I searched 12 sheets that contain zirconium for an effective hole mass of 1.173 mₑ, allowing 0.090 mₑ either way, calculating one candidate at a time with PBE+D3(BJ) in VASP. For reference, this table shows the minimum direct gap of each candidate from earlier calculations.

| candidate | form | minimum direct gap (eV) |
|---|---|---|
| Zr2Hf2Se3S5 | single layer | 0.696 |
| ZrHfN2Cl2 | single layer | 2.296 |
| ZrHf3S8 | 2 layers | 1.065 |
| ZrHf3N4Cl4 | 2 layers | 2.405 |
| ZrSn2S6 | single layer | 1.404 |
| ZrHf2Ti2S10 | single layer | 0.947 |
| ZrHfSe4 | 2 layers | 0.312 |
| ZrHf2TiS8 | 2 layers | 0.566 |
| ZrSeS | 5 layers | 1.142 |
| ZrPI | 2 layers | 0.808 |
| ZrHf3Se8 | single layer | 0.462 |
| ZrNCl | 3 layers | 2.140 |

I chose candidates using a trend from earlier results for sheets that contain zirconium. Within this group, a larger minimum direct gap is mostly accompanied by a larger effective hole mass.

I calculated ZrHfN2Cl2 first. The result was 6.121 mₑ. That is too high, so I moved to a crystal with a smaller minimum direct gap: ZrHfSe4, at 0.312 eV. It gave 0.176 mₑ. From a linear estimate through the last two results, the target lies near a minimum direct gap of 0.645 eV. The closest remaining candidate is Zr2Hf2Se3S5, at 0.696 eV. It gave 0.199 mₑ. Since the result was too low, the next candidate needed a larger minimum direct gap. I chose ZrHf3S8, with 1.065 eV, and got 0.258 mₑ. That is too low, so I moved to a crystal with a larger minimum direct gap: ZrSn2S6, at 1.404 eV. It gave 0.346 mₑ. Too low. I picked ZrNCl next, with a larger minimum direct gap of 2.140 eV, and obtained 1.202 mₑ. With this result within the tolerance, the search is over after six runs, and this is the crystal I was after.